Biaxial strain in the (110) plane required for a target volume per atom in BAs (zinc blende)

The question is which biaxial strain in the (110) plane brings the volume per atom of BAs (zinc blende) to 13.66 Å³, with a tolerance of 0.04 Å³. It is answered with PBEsol calculations in Quantum ESPRESSO. No runs can be made at settings other than -1.2, 0, +1.2 and +2.4 %.

A first run at -1.2 % yields 13.38 Å³.
The last result is too low. Given that stretching a crystal usually gives it more volume, the search moves to +1.2 %. This setting yields 13.94 Å³.
A linear estimate based on the last two runs gives roughly 0.0 %. The next run uses 0 %, nearest to that, and yields 13.66 Å³.
With this result the target of 13.66 Å³ is met within the tolerance, after three runs in total.